Finding the strain along [111] under uniaxial stress at which BeSe (zinc blende) reaches a target minimum optical phonon frequency

Using VASP with PBEsol, we search for the strain along [111] under uniaxial stress that gives BeSe (zinc blende) a minimum optical phonon frequency of 501 cm⁻¹, accepting any result within 1 cm⁻¹ of this value. The setup permits computations at -1.5, -0.75, +0.75 and +1.5 %, and no further settings are included in the series.

The search opens with a run at −1.5 %, which gives 512 cm⁻¹.

The extreme setting used in the first run produced a value that was too high, which leaves only one side of the range open. The run with −0.75 % follows and gives 510 cm⁻¹.

Moving on in the same direction, as the last step did not go far enough, we calculate at +1.5 % and obtain 494 cm⁻¹.

From a straight line through the last two points, the target should lie at about +0.52 %. The closest setting that can be used is +0.75 %, which yields 501 cm⁻¹.

That is close enough to the target, so the search stops at this point, having taken four runs.